A beginner's guide to choosing among films with (11-20) faces by electron affinity

Here we search 12 films with (11-20) faces for one with an electron affinity of 3.609 eV, with a tolerance of 0.100 eV. Each step is an RPBE calculation in GPAW for a single candidate. Before these calculations, the crystal structures had been relaxed with a different method, PBE. Earlier calculations give the band gap for every candidate, as shown in the following table.

```
candidate         crystal structure                    film  band gap (eV)
Pb2TeSe(11-20)                 R-3m                   4.5 Å          1.413
ScInN2(11-20)                     –  7 Å, Sc at the surface          1.346
Li2ClF(11-20)                  P3m1                  14.2 Å          5.628
TiSiC2(11-20)                  P3m1                   8.1 Å          1.011
GaAlSb2(11-20)                 P3m1                  11.0 Å          0.991
Ga2PN(11-20)                   P3m1                   7.1 Å          1.132
HgCdSe2(11-20)                 P3m1                   6.6 Å          1.414
InAlN2(11-20)                     –  7 Å, Al at the surface          1.102
LaLuO3(11-20)                     –  8 Å, La at the surface          2.607
GaInN2(11-20)                     –  7 Å, Ga at the surface          0.850
Ga2AsN(11-20)                  P3m1                   7.3 Å          0.607
AlIn2AsP2(11-20)               P3m1                   4.2 Å          2.064
```

Earlier results tell us something helpful about films with (11-20) faces: those with a larger band gap mostly have a smaller electron affinity. We let this guide the search. We start with GaInN2(11-20). The calculation gives 4.695 eV. Too high. The next candidate should have a larger band gap, so we take LaLuO3(11-20), at 2.607 eV, and get 1.334 eV. A linear estimate from the last two results suggests a band gap of about 1.418 eV. Among the crystals still left, HgCdSe2(11-20) is nearest, at 1.414 eV. Its result is 4.211 eV. We are above the target, so we go to AlIn2AsP2(11-20), whose band gap of 2.064 eV is larger. This gives 3.279 eV. The search is now finished, and it has not found the crystal we were after. From the rule behind the search and the values computed so far, the band gap should fall between 1.414 eV and 2.064 eV. Checking the remaining candidates shows that none of them is in this range. The nearest result came from AlIn2AsP2(11-20), at 3.279 eV.